Here the search runs over crystals, not settings: 9 films that contain oxygen, each calculated in turn with revPBE in SIESTA, until one has an electron affinity of 4.49 eV within 0.09 eV. Here is the band gap of each candidate, as found in earlier calculations.

```
candidate,crystal structure,film,band gap (eV)
Ta2O5(010),Pmmn,13.1 Å,1.13
HfO2(100),P4_2/nmc,3.6 Å,3.99
Ag6SO2(111),–,"8 Å, S at the surface",0.94
Nb2O5(100),C2/m,12.9 Å,1.38
NaBiO2(001),C2/c,4.8 Å,2.26
Ag2O(111),–,"8 Å, O at the surface",0.67
In2O3(0001),R-3c,4.9 Å,1.27
TiSnO4(010),–,"10 Å, O at the surface",1.36
TiO2(110),C2/m,10.7 Å,2.72
```

Among films that contain oxygen, a larger band gap mostly goes with a smaller electron affinity, according to earlier results. This helps us choose.

We start with NaBiO2(001). Its electron affinity comes out as 2.19 eV. This lies below the target. A crystal with a smaller band gap comes next, namely Ag2O(111) (0.67 eV), and the result is 4.55 eV. This crystal meets the target within the tolerance, and the search ends after two runs.